The target is a density of 4.405 g/cm³ for GaInP2 (R3m), within 0.010 g/cm³, and the setting to find is the biaxial strain in the (10-10) plane. The runs used PBE in VASP. The available settings for runs are -3.6, -2.4, -1.2 and 0 %, and no others.

At 0 %, the first run gives 4.331 g/cm³. The value so far is too low. Since stretching a crystal usually lowers its density, the next run was -2.4 %, which gave 4.473 g/cm³. Drawing a straight line through the last two results puts the target near -1.3 %. I ran the nearest setting, -1.2 %, and got 4.402 g/cm³. This lies within the tolerance of the target, which ends the search.